I searched 8 crystals of space group I4/mcm that contain selenium for a maximum zone-centre phonon frequency without LO shift of 229 cm⁻¹, with a tolerance of 1 cm⁻¹, calculating one candidate at a time with PBEsol in VASP. The table below lists the volume per atom of every candidate, as known from earlier calculations.

```
candidate  volume per atom (Å³)
SrSe2                      26.7
NaInSe2                    24.7
InTlSe2                    27.2
InSe                       26.5
CsInSe2                    32.4
KInSe2                     27.8
GaTlSe2                    25.3
AlInSe2                    23.8
```

For crystals of space group I4/mcm that contain selenium, earlier results show that those with a larger volume per atom mostly have a lower maximum zone-centre phonon frequency without LO shift, so I used that to guide the choice. The first run, on NaInSe2, gives 235 cm⁻¹. With the value too high, the next candidate is GaTlSe2, with a larger volume per atom (25.3 Å³). It yields 267 cm⁻¹. That result for GaTlSe2 goes against the trend, so the volume per atom alone doesn't decide it. I continued from this point. Since the value is too high, the next choice is CsInSe2, whose volume per atom is larger at 32.4 Å³. The result is 224 cm⁻¹. The value is too low, so KInSe2 is tried next for its smaller volume per atom of 27.8 Å³. It gives 229 cm⁻¹. So this is the crystal I was looking for.